# Finding the biaxial strain in the (010) plane that gives ZrMo5N6 (C2/m) a wanted mean nearest-neighbour distance

The task is to find the biaxial strain in the (010) plane at which the mean nearest-neighbour distance of ZrMo5N6 (C2/m) reaches 2.1756 Å, within 0.0010 Å. We answer it with PBEsol calculations in VASP. Here the available settings are 0, +1, +2 and +3 %, and results exist for no others.

The first run, at 0 %, gives 2.1503 Å. We know that stretching a crystal usually moves its atoms apart. With the value so far too low, this tells us to continue with +1 %, and that run yields 2.1593 Å. The linear estimate from the last two runs is about +2.8 %, so the next run is at the nearest available setting, +3 %. It gives 2.1750 Å. This is within the tolerance, so the search ends here after three runs.

In order of execution, the runs just described are summarised below.

```
strain (%)  mean nearest-neighbour distance (Å)
0                                        2.1503
1                                        2.1593
3                                        2.1750
```